Target: mean nearest-neighbour distance of 2.4494 Å for AgF (rock salt), within 0.0030 Å. Setting to vary: biaxial strain in the (001) plane. Calculations with PBE in SIESTA. We can compute at 0, +0.75, +1.5 and +2.25 % and at no other settings.

First run at 0 %: 2.5118 Å.

The first run used the setting at one end of the range. Its value was too high. Only settings on one side are left, so +1.5 % is next. It gives 2.4665 Å.

From a straight line through the last two results: about +2.07 %. Nearest setting, +2.25 %, gives 2.4480 Å.

Close enough to 2.4494 Å. Search done after three runs.